## GaAs (wurtzite): biaxial strain in the (10-10) plane needed for a chosen maximum zone-centre phonon frequency without LO shift

The question is at which biaxial strain in the (10-10) plane the maximum zone-centre phonon frequency without LO shift of GaAs (wurtzite) comes to 258 cm⁻¹, within 1 cm⁻¹. It is settled by PBE calculations run in GPAW. Runs are possible only at -2, -1, 0, +1 and +2 %.

A first calculation at −1 % yields 263 cm⁻¹. The result lies above the target, so a second run at −2 % is needed to find the direction. It gives 268 cm⁻¹. By a straight line through the last two points, the target lies at about 0.0 %. The run at 0 %, the closest setting available, gives 258 cm⁻¹. The search ends with this run, as the result lies within the tolerance.